We looked for the pressure at which Li2TaNbO6 (R3) has a change in volume per atom of -1.03 %, to within 0.20 %, using PBEsol in VASP. The possible settings were 1.5, 3, 4.5 and 6 GPa, and runs were restricted to these.

A first run was made at 3 GPa and gave -2.27 %. Too low. With only one point the direction was unclear, so we ran a second calculation at 1.5 GPa, which gave -1.17 %. The value was within the tolerance, so we stopped after two runs.